The task here is to find the pressure that brings the lattice parameter c of TiSi2O6 (C2) to 5.579 Å, with a tolerance of 0.020 Å. The answer comes from calculations with PBE using VASP. Calculations are available only at the following settings: 0, 2.5, 5, 7.5 and 10 GPa.

We start at 0 GPa and obtain 5.773 Å. The value so far is too high. Since pressure usually shortens the lattice parameters, the next setting should lie on the side this indicates, so we try 5 GPa. It gives 5.480 Å. From a straight line through the two most recent results, the target lies at about 3.3 GPa. So the next run is at 2.5 GPa, the nearest available setting. It gives 5.589 Å. That is close enough to 5.579 Å, and the search stops after three runs.

All the runs discussed so far appear in the table below, listed in the order they were done.

| pressure (GPa) | c (Å) |
|---|---|
| 0 | 5.773 |
| 5 | 5.480 |
| 2.5 | 5.589 |